Searching over the strain along [0001] under uniaxial stress for a target volume per atom in TaVSiC (R3m)

For TaVSiC (R3m), which strain along [0001] under uniaxial stress gives a volume per atom of 12.94 Å³, to within 0.01 Å³? Calculations with PBE, run in VASP, will tell us. The set of available settings is limited to -2, -1, 0, +1 and +2 %.

At 0 %, the first calculation gives 12.97 Å³. The current value is too high, and stretching a crystal usually gives it more volume. This points towards -1 %, where the result is 12.94 Å³. That is within the tolerance, so the search finishes after two runs.